Which of 12 crystals that contain bromine has an effective electron mass of 0.362 mₑ, to within 0.020 mₑ? I answer it with LAK in VASP 6.6.1, one candidate after another. For the structures, I rely on relaxations done with PBEsol before the present calculations. From earlier calculations, the candidates have the following values of minimum direct gap.

| candidate | minimum direct gap (eV) |
|---|---|
| Cs2Pb2I3Br3 (Cmmm) | 1.92 |
| Cs2CdPbBr6 (Fm-3m) | 3.40 |
| Cs2Ge2I3Br3 (Cm) | 0.52 |
| Cs6Br4O (R-3c) | 2.19 |
| Cs3I2Br (P4/mmm) | 4.56 |
| CaH12Br2O6 (P321) | 4.68 |
| BaCaBr2F2 (R3m) | 5.26 |
| Rb2Ge2I3Br3 (Cm) | 0.46 |
| CsKIBr (P4mm) | 4.43 |
| Tl2Ge2I3Br3 (Cm) | 0.53 |
| K2Ge2I3Br3 (Cm) | 0.59 |
| Li6HS2Br (C2) | 4.51 |

I let earlier results for crystals that contain bromine guide the choice. In those, the effective electron mass is mostly larger where the minimum direct gap is larger. The first candidate is Cs2CdPbBr6, with an effective electron mass of 0.291 mₑ. The value is too low. Next is CsKIBr, with a larger minimum direct gap of 4.43 eV, and it gives 0.371 mₑ. This lies within the tolerance, so the search ends with this crystal after two runs.